The question was which pressure gave ZnSiN2 (Pna2_1) a volume per atom of 9.87 Å³, within 0.04 Å³. It was answered with calculations using LDA in SIESTA 5.4.2. Only the settings 0, 5, 10, 15 and 20 GPa were available for the runs.

The search began at 0 GPa, which gave 10.06 Å³. The run left the value too high. As pressure lowers the volume per atom, the setting was moved to 10 GPa, and the result was 9.66 Å³. A straight line through the last two runs reached the target at about 4.8 GPa. The nearest setting available was 5 GPa, which gave 9.85 Å³. The tolerance was met at this point, and the search ended.